# Finding the pressure that gives Hf2WSiC4 (P3m1) the wanted density

The aim is to find the pressure at which Hf2WSiC4 (P3m1) reaches a density of 9.44 g/cm³, to within 0.01 g/cm³. We use r2SCAN calculations, run in VASP. The workflow supports runs at 0, 2, 4 and 6 GPa and at no other settings.

The starting point is 0 GPa, with a result of 9.34 g/cm³. So far the result is too low. We know that pressure raises the density, and that points the search toward 2 GPa. The run with 2 GPa gave 9.44 g/cm³. That is within the tolerance, so the search stops here.